The question addressed here is which of 10 crystals of space group R-3 that contain oxygen has an elastic constant C11 of 238.6 GPa, within 7.0 GPa. The elastic constant C11 is calculated for one candidate at a time with MACE-MPA-0 in MACE. The table below lists the formation energy of every candidate, taken from earlier calculations.

```
candidate,formation energy (eV/atom)
ZrCdB2O6,-2.62
ZnHgC2O6,-1.34
SnPbBi2O6,-1.43
RbSn2As3O12,-1.61
AlCuC2O6,-1.67
CuHgC2O6,-1.12
Y2TeO6,-2.60
AlInO3,-2.39
TiHgB2O6,-2.31
HfCdB2O6,-2.69
```

In crystals of space group R-3 that contain oxygen, a higher formation energy has usually been associated with a lower elastic constant C11. This observation, limited to crystals of space group R-3 that contain oxygen, guides the order in which candidates are examined.

For AlInO3, the first candidate, the elastic constant C11 is found to be 326.1 GPa. The value lies above the target. The next candidate is therefore AlCuC2O6, with a higher formation energy of −1.67 eV/atom, and its calculation yields 230.9 GPa. As the result is too low, TiHgB2O6 is chosen next, its formation energy of −2.31 eV/atom being lower. It produces 242.1 GPa. This crystal is therefore the one sought, and the search concludes.